Among 14 crystals of three elements, one with a maximum zone-centre phonon frequency without LO shift of 281.7 cm⁻¹ ± 20.0 cm⁻¹ is to be found. MACE-MPA-0 calculations in MACE are made for one candidate at a time.

From earlier calculations, the following values of volume per atom are available for the candidates:

| candidate | volume per atom (Å³) |
|---|---|
| Ru2SiGe (P2_1/m) | 14.4 |
| V3InN4 (Pm-3m) | 10.2 |
| Li7InO4 (C2/m) | 13.0 |
| In3Au3Sb2 (Pmm2) | 26.3 |
| CoCu2Ag (P6/mmm) | 16.6 |
| TiVO4 (P-42_1m) | 10.5 |
| Si5Ge5C2 (Pm) | 17.9 |
| ReWO6 (Pmma) | 14.0 |
| InAuS2 (R-3m) | 24.8 |
| CoPtSi4 (I4_1/amd) | 14.6 |
| LaSc3B (Pm-3m) | 22.6 |
| NbSnS4 (Cmmm) | 22.5 |
| FeAuPd6 (P4/mmm) | 15.4 |
| ZnAlAu (half-Heusler) | 18.7 |

For crystals of three elements, earlier results indicate that the maximum zone-centre phonon frequency without LO shift is mostly lower when the volume per atom is larger. This trend was applied when selecting candidates.

TiVO4 is calculated first, and its maximum zone-centre phonon frequency without LO shift comes out as 716.7 cm⁻¹.

With the result above the target, ZnAlAu is calculated next, as its volume per atom of 18.7 Å³ is larger. This yields 218.0 cm⁻¹.

Fitting a straight line to the last two results gives a volume per atom of about 17.7 Å³. So Si5Ge5C2 is next, at 17.9 Å³. Its result is 645.8 cm⁻¹.

Search outcome: no match. According to the guiding rule and the values computed so far, the wanted crystal should have a volume per atom in the range 17.9 Å³ to 18.7 Å³. No candidate left untested falls within this range. The closest value, 218.0 cm⁻¹, was given by ZnAlAu.